Among 9 crystals of space group C2, one with a minimum direct gap of 7.16 eV within 0.20 eV is the goal. We compute the minimum direct gap candidate by candidate with r2SCAN in Quantum ESPRESSO. The structures we use had previously been relaxed with a different method, PBEsol.

The table below lists the mean atomic mass of each candidate, which is already known.

```
candidate,mean atomic mass (u)
Si2CO6,18
LaScSi2O7,32
Y4N3F3,45
V2ZnO6,29
CO2,15
KCuH2O2,23
Sc4N3F3,28
TiO2,27
YScSi2O7,27
```

The search draws on a trend among crystals of space group C2: in earlier results, those with a higher mean atomic mass mostly show a smaller minimum direct gap. For the first candidate, KCuH2O2, the calculation gives 2.73 eV. The value lies below the target, and CO2, with a lower mean atomic mass of 15 u, comes next. The calculation yields 8.36 eV. The linear estimate from the two latest results points to a mean atomic mass near 17 u. The closest remaining candidate is Si2CO6, at 18 u, which yields 7.03 eV. The result for Si2CO6, 7.03 eV, meets the target, so the search stops after three runs.